Exercise: finding a target volume per atom among crystals that contain chlorine

The task is to find, among 14 crystals that contain chlorine, one with a volume per atom of 15.52 Å³ within 1.00 Å³. Candidates are calculated one after another using rev-vdW-DF2 in CP2K 2026.2. The following table gives the known mean atomic mass for each candidate.

| candidate | structure | mean atomic mass (u) |
|---|---|---|
| Cs2YCuCl6 | Fm-3m | 63.10 |
| TiClO | Pmmn | 33.11 |
| GaCuCl4 | C2/m | 45.84 |
| Rb2GaTlCl6 | P4/mmm | 65.77 |
| TiCl4 | P2/c | 37.93 |
| H3CCl | P2_1/c | 10.10 |
| TaAsCl | R3m | 97.11 |
| Cs2Pb2Br3Cl3 | R-3m | 102.63 |
| NbSbI4Cl4 | Cmmm | 86.41 |
| Rb2Sn2I3Cl3 | Pmmm | 89.54 |
| CsAg2Cl3 | Cmcm | 75.83 |
| ScInAsCl | R3m | 67.54 |
| ScInPCl | P4mm | 56.55 |
| CsGeCl3 | cubic perovskite | 62.38 |

Among crystals that contain chlorine, a higher mean atomic mass has mostly gone with a larger volume per atom in earlier results. This helps us decide which candidate to try. We start with TaAsCl. Its volume per atom is calculated to be 19.92 Å³. This is too high, so the next candidate should have a lower mean atomic mass: Rb2Sn2I3Cl3, with 89.54 u. It gives 42.17 Å³. Against expectation, the result for Rb2Sn2I3Cl3 is further from the target. This shows that the mean atomic mass alone does not determine the outcome. We continue the search. To bring the value down, we pick a crystal with a lower mean atomic mass: H3CCl, at 10.10 u. This gives 12.67 Å³. Too low. A higher mean atomic mass should help, so TiCl4 is next, with a mean atomic mass of 37.93 u. It gives 24.74 Å³. Too high. A lower mean atomic mass should help, so TiClO is next, with a mean atomic mass of 33.11 u. It gives 16.10 Å³. This time the target is met: TiClO gives 16.10 Å³. In total, five runs were needed.